Here we look for the pressure at which the mean nearest-neighbour distance of AlCu (CsCl type) equals 2.5486 Å, within 0.0020 Å, based on r2SCAN calculations in VASP 6.6.1. Runs are available only at the following settings: 0, 2, 4, 6 and 8 GPa.

Starting at 0 GPa, the calculation gives 2.5595 Å. The value so far is too high. Since pressure usually brings the atoms closer together, the next setting to try is 4 GPa, and it gives 2.5358 Å. A straight line through the last two runs reaches the target at about 1.8 GPa. The nearest available setting is 2 GPa, which gives 2.5472 Å. That falls within the tolerance, which completes the search in three runs.